For 13 crystals of space group C2 I look for a formation energy of -0.3888 eV/atom, allowing 0.0700 eV/atom. The formation energy is calculated in VASP with r2SCAN+D3(BJ), one candidate after another. Known beforehand is the mean atomic mass of each candidate. It is listed here.

```
candidate    mean atomic mass (u)
TiBr2Cl2                       56
K2Hg3Ge2S8                     72
TeSe11                         83
Si3GeC2O4                      24
NaSbP2Se6                      68
Te5Se                         119
AuSbP2Se6                      85
MnH4SCl2O                      20
CuSbP2Se6                      72
Sb2I2F11                       47
Hf3Te2Se2S2                   113
NbI2O                          91
TeSe                          103
```

The choice is guided by a trend seen earlier for crystals of space group C2. Where the mean atomic mass is higher, the formation energy is mostly higher as well. For Si3GeC2O4, the first candidate, the result is -1.5220 eV/atom. The value falls short of the target. Next comes NaSbP2Se6, with a higher mean atomic mass of 68 u, and it gives -0.4041 eV/atom. With this result the crystal matches the target, and I stop.